At which biaxial strain in the (001) plane does the in-plane stress of AlGa2As3 (I-4m2) come to 1.2 GPa, within 0.3 GPa? I answered this with PBEsol calculations in VASP. The available settings are -2.4, -1.2, +1.2 and +2.4 %. No runs are possible between or beyond these values.

I started at -2.4 %, which gave -2.9 GPa. The current value is too low. More stretching needs more tensile stress, so I chose -1.2 % as the next setting. It gave -1.4 GPa.

The last two runs put the target at about +0.9 % on a straight line. At +1.2 %, the nearest available setting, I got 1.3 GPa. Since this lies within the tolerance, no further runs were needed. The search took three runs in total.

I collect all the runs from this section in the following table, in the order in which they were made.

| strain (%) | in-plane stress (GPa) |
|---|---|
| -2.4 | -2.9 |
| -1.2 | -1.4 |
| 1.2 | 1.3 |